Crystals of space group P3m1: a search by elastic constant C33

Which of 9 crystals of space group P3m1 has an elastic constant C33 of 284.7 GPa, within 7.0 GPa? I calculate the elastic constant C33 with PET-OMat-S in UPET, one candidate at a time. Here is the volume per atom of each candidate, as known from previous calculations.

```
candidate,volume per atom (Å³)
AlCo2Cu,11.991
Si7PbC8,11.369
TiMo3C4,12.067
AlIn2P2N,20.975
MgZn2CdS4,22.370
Co5NiAg6,14.433
Zn6TeSe4S,23.995
FeCoPd,12.882
CuAgAuSn,20.253
```

For crystals of space group P3m1, a larger volume per atom has mostly gone with a lower elastic constant C33 in earlier results, and this guides my choice.

The first candidate is Co5NiAg6, and its elastic constant C33 comes out as 194.4 GPa.

Too low. The next candidate should have a smaller volume per atom, so I pick Si7PbC8 (11.369 Å³), which gives 450.4 GPa.

By a straight line through the two latest results, the target should lie at a volume per atom near 13.352 Å³. The remaining crystal closest to this is FeCoPd (12.882 Å³). Its result is 285.5 GPa.

That fits 284.7 GPa within the tolerance, and the search ends after three runs.